The task is to find, among 9 crystals that contain boron, a crystal with a band gap of 0.439 eV, within 0.100 eV. The band gap is computed for one candidate after another, using WC in Quantum ESPRESSO. The crystal structures were relaxed beforehand with r2SCAN. The following table lists the mean atomic mass of each candidate, which is known beforehand.

| candidate | structure | mean atomic mass (u) |
|---|---|---|
| TiVB2 | Amm2 | 30.11 |
| VB | Cmcm | 30.88 |
| AlBP2 | P3m1 | 24.93 |
| B3SbAsP | P3m1 | 43.35 |
| AlBN2 | R3m | 16.45 |
| AlBN2 | P3m1 | 16.45 |
| AlBAs2 | P3m1 | 46.91 |
| AlBSb2 | P3m1 | 70.33 |
| LaCo2B2 | I4/mmm | 55.68 |

Earlier results for crystals that contain boron show a trend. Those with a higher mean atomic mass mostly have a smaller band gap. We use this to guide the choice.

We start with AlBSb2. The calculation gives 0.000 eV. The last result lies below the target. We pick LaCo2B2, since its mean atomic mass of 55.68 u is lower. Its result is 0.000 eV. Too low. Next comes AlBAs2, with a lower mean atomic mass of 46.91 u. It yields 0.228 eV. A straight line through the last two results puts the target at a mean atomic mass of about 38.79 u. Of the remaining crystals, B3SbAsP comes nearest, with 43.35 u. It gives 0.434 eV. The tolerance is met. We have found the crystal after four runs.